Locating a crystal with a given density among crystals of four elements

Which of 13 crystals of four elements has a density of 4.30 g/cm³, to within 0.20 g/cm³? The density is calculated for one candidate at a time, with rSCAN in VASP.

The table below lists the mean atomic mass of each candidate, which is already known.

| candidate | mean atomic mass (u) |
|---|---|
| AlAsPN (Pmm2) | 36.72 |
| TaAlSn2O6 (P4/mmm) | 54.13 |
| ZrTiGe2O6 (I4mm) | 38.03 |
| BaSrTi2O6 (Fm-3m) | 41.67 |
| AlGaInSb3 (P3m1) | 96.13 |
| Na2AlGaO4 (C2/m) | 25.84 |
| Sr2ZrTiO6 (P4mm) | 41.03 |
| Zr2Hf2TiN5 (R-3m) | 65.73 |
| NaLi2LaSb2 (P-3m1) | 69.88 |
| HfTiPb2O6 (Pmm2) | 73.68 |
| YSc2InN4 (Pmm2) | 43.71 |
| Nb4Cr4CN3 (Amm2) | 52.80 |
| HfTiPb2O6 (P4/mmm) | 73.68 |

Among crystals of four elements, a higher mean atomic mass has mostly gone with a higher density in earlier results. This helps us decide which candidate to try.

For Nb4Cr4CN3, the first candidate, the calculated density is 7.75 g/cm³. Since the value is too high, we try Na2AlGaO4, whose mean atomic mass is lower at 25.84 u. The result is 4.40 g/cm³. As this falls within the tolerance, the search ends with this crystal, after two runs in total.